Screening crystals that contain copper by maximum zone-centre phonon frequency without LO shift

We search 12 crystals that contain copper for one with a maximum zone-centre phonon frequency without LO shift of 293.90 cm⁻¹, within 4.00 cm⁻¹, and calculate the maximum zone-centre phonon frequency without LO shift with EAM in LAMMPS 22 Jul 2025 for one candidate at a time.

We already know the mean atomic mass of all candidates, as the following table shows.

| candidate | structure | mean atomic mass (u) |
|---|---|---|
| AlNi2Cu4Pt | R-3m | 74.2 |
| CoCu | Cmme | 61.2 |
| CoCuAg2 | Pmm2 | 84.6 |
| TiAlCu2 | P4/mmm | 50.5 |
| Co2CuAg | P4mm | 72.3 |
| CuAg | P4/mmm | 85.7 |
| Cu2AgPt | R3m | 107.5 |
| CuAu7 | Fm-3m | 180.3 |
| CoNi2Cu | Pmm2 | 60.0 |
| AlCuPt2 | P3m1 | 120.2 |
| CuPt | R-3m | 129.3 |
| CoCu2Ag | P3m1 | 73.5 |

Among crystals that contain copper, a higher mean atomic mass mostly goes with a lower maximum zone-centre phonon frequency without LO shift, according to earlier results. The search uses this to pick candidates.

Our first calculation, for CoCuAg2, yields a maximum zone-centre phonon frequency without LO shift of 212.83 cm⁻¹. Too low. We therefore turn to TiAlCu2, whose mean atomic mass is lower at 50.5 u, and obtain 300.15 cm⁻¹. By linear estimate from the last two results, the target lies near a mean atomic mass of 52.9 u. The closest remaining candidate, CoNi2Cu at 60.0 u, gives 310.65 cm⁻¹. This time the rule of thumb fails: CoNi2Cu moves the result away from the target. We keep in mind that mean atomic mass is not all that counts and go on. We are above the target and move to a higher mean atomic mass: Co2CuAg, at 72.3 u, yields 271.20 cm⁻¹. A linear estimate from the last two results suggests a mean atomic mass of roughly 65.2 u. The closest remaining candidate is CoCu, with 61.2 u, whose calculation yielded 292.69 cm⁻¹. This crystal is the one the search looks for, so it ends here.